At which strain along [010] under uniaxial stress does the minimum optical phonon frequency of SiGeO4 (Cmmm) come to 180.5 cm⁻¹, within 0.6 cm⁻¹? We answer this with calculations using rigid-ion Morse in LAMMPS. The settings available for the runs were 0, +1, +2 and +3 %, and no others.

We start at +3 %, which gives 177.6 cm⁻¹. With the first run at an extreme setting and its value too low, every remaining setting lies on one side of it. Of these, we take +1 % next, and it gives 184.1 cm⁻¹. From the last two runs, a linear estimate gives about +2.1 %. We take the nearest available setting, +2 %, and obtain 180.3 cm⁻¹. The result is within the tolerance, so the search is complete after three runs in total.